At which strain along [110] under uniaxial stress does the band gap of CaF2 (fluorite) come to 7.296 eV? The answer is found by calculations with WC in Quantum ESPRESSO. A deviation of up to 0.004 eV is accepted. Calculations are restricted to the settings -2, -1, 0, +1 and +2 %.

The starting setting is +2 %. The calculated value there is 7.197 eV. An extreme setting was used first. Its result is too low. This leaves the settings on one side only. The workflow selects 0 % from them and obtains 7.273 eV. The last two results define a straight line. This line meets the target at about -0.6 %. The next run uses the nearest setting, -1 %, and gives 7.286 eV. The linear estimate through the two latest points is -1.8 %. Rounded to an available setting, this is -2 %. The calculation there gives 7.297 eV. The result is close enough to the target. The search finishes after four runs.